## The strain along [001] under uniaxial stress at which TiNb3O8 (P2/m) reaches the wanted uniaxial stress

For TiNb3O8 (P2/m), we want a uniaxial stress of 2.06 GPa (within 0.20 GPa) and ask which strain along [001] under uniaxial stress gives it. Calculations with PBEsol in Quantum ESPRESSO 7.5 were used to find out. Only the settings -1.5, -0.75, +0.75 and +1.5 % were possible for the runs.

At −0.75 %, the result is −0.97 GPa. Our current value is too low. From physics we expect that more stretching needs more tensile stress. Following that, we chose +1.5 %, and it gave 2.12 GPa.

This meets the target of 2.06 GPa within the tolerance, which ends the search. If we interpolate between our runs, the value would be exactly 2.06 GPa at roughly +1.456 %.